Among 9 crystals that contain selenium, one is sought whose effective hole mass lies within 0.01 mₑ of 0.14 mₑ. Candidates are calculated one after the other, using HSE06 in VASP 6.6.1. Structures were relaxed beforehand with r2SCAN.

The table lists the band gap of each candidate, taken from earlier calculations.

```json
[
  {"candidate": "MgZn2SeS2", "structure": "P3m1", "band gap (eV)": 2.8},
  {"candidate": "ZnPbSe2", "structure": "Pmn2_1", "band gap (eV)": 1.9},
  {"candidate": "Al2CuPSe2", "structure": "I-4m2", "band gap (eV)": 2.1},
  {"candidate": "AgSbSe", "structure": "Pnma", "band gap (eV)": 0.6},
  {"candidate": "Cd6SeS5", "structure": "P3m1", "band gap (eV)": 1.7},
  {"candidate": "Pb8Te4SeS3", "structure": "R-3m", "band gap (eV)": 1.0},
  {"candidate": "MgAg2GeSe4", "structure": "I-4", "band gap (eV)": 1.6},
  {"candidate": "Al2CuAsSe2", "structure": "I-4m2", "band gap (eV)": 1.8},
  {"candidate": "MgAg2SnSe4", "structure": "I-4", "band gap (eV)": 1.3}
]
```

Within crystals that contain selenium, the effective hole mass is mostly larger where the band gap is larger. Earlier results show this trend. It guides which candidate comes next.

First candidate: ZnPbSe2, with an effective hole mass of 0.67 mₑ. Too high. Pb8Te4SeS3 is chosen next for its smaller band gap of 1.0 eV. The result is 0.14 mₑ. The crystal meets the target. No further candidates are needed.